To find the share of Cd replaced by Zn at which Cd5SeS4 (Imm2) attains a longitudinal speed of sound of 5.047 km/s, within 0.020 km/s, we performed a series of Stillinger-Weber calculations with LAMMPS 22 Jul 2025. Since runs are possible only at 20, 60, 80 and 100 %, the answer is restricted to these values.

The first calculation, at 80 %, gives 5.105 km/s. Being too high, this result called for a second run to establish the direction of change. At 100 %, we obtain 5.244 km/s. Since the change went the wrong way, the following run was placed on the opposite side, at 60 %. It gives 5.034 km/s. The result is thus within the tolerance, and the search concluded after three runs in total.

For completeness, every run discussed in this section is collected in the following table, arranged in the order in which it was carried out.

| share replaced (%) | longitudinal speed of sound (km/s) |
|---|---|
| 80 | 5.105 |
| 100 | 5.244 |
| 60 | 5.034 |